This section identifies a crystal among 14 sheets that contain lead whose electron affinity equals 1.995 eV within 0.100 eV. Each candidate is calculated in turn with PBEsol in the unnamed plane-wave code.

We list the band gap of all candidates, taken from earlier calculations, in the table below.

| candidate | band gap (eV) |
|---|---|
| Pb3BiSb5Te12 | 0.8 |
| PbSe | 1.1 |
| Pb3Bi5SbTe12 | 0.9 |
| PbBr2 | 2.7 |
| PbTiO3 | 2.9 |
| PbI2 | 2.4 |
| Pb3Bi2Sb4Te12 | 0.8 |
| CdPb2Br6 | 2.9 |
| PbSO3 | 3.7 |
| PbCl2 | 2.9 |
| Pb2BrN | 1.0 |
| PbSb2Te4 | 0.7 |
| PbBi2Te4 | 1.0 |
| Cd2PbBr6 | 3.3 |

The choice of candidates follows a trend seen in earlier results for sheets that contain lead. In these, a larger band gap usually comes with a smaller electron affinity.

For Pb3Bi2Sb4Te12, the first candidate, the calculation gives 4.363 eV.

A larger band gap should lower the result, so we calculate Cd2PbBr6, with 3.3 eV, and find 3.545 eV.

To bring the value down, we move to PbSO3, which has a larger band gap (3.7 eV). Its result is 2.031 eV.

This makes it the crystal sought, and the search stops here.